So here's the problem: of 13 crystals that contain ruthenium, which one has a formation energy of -1.44 eV/atom, to within 0.07 eV/atom? We'll compute the formation energy one candidate at a time, with PBE in Quantum ESPRESSO 7.5.

The table gives the mean atomic mass for each candidate, which we have already.

```
candidate          mean atomic mass (u)
TiCuRuW (P4mm)                       99
La2VRuO6 (P4/mmm)                    53
CoNi2RuSi8 (R-3m)                    42
Nb3Ru2C2N3 (Amm2)                    55
AgRu2W (Heusler)                    123
AgRu (R-3m)                         104
TiRu3O8 (Immm)                       40
Hf3Ru2N5 (Immm)                      81
RuSe2 (Pnnm)                         86
ZnNiRuSn (P4mm)                      86
CoRu (Cmme)                          80
CoNi2Ru (Cmmm)                       69
Na4IrRuO6 (C2)                       40
```

Among crystals that contain ruthenium, a higher mean atomic mass has mostly gone with a higher formation energy in earlier results, so we can use the mean atomic mass as a guide.

Let's begin with Nb3Ru2C2N3. Its formation energy is -0.28 eV/atom.

The value is above the target, so we move to TiRu3O8, with its lower mean atomic mass of 40 u. It gives -1.48 eV/atom.

This result falls within the tolerance, which makes this crystal the one being looked for.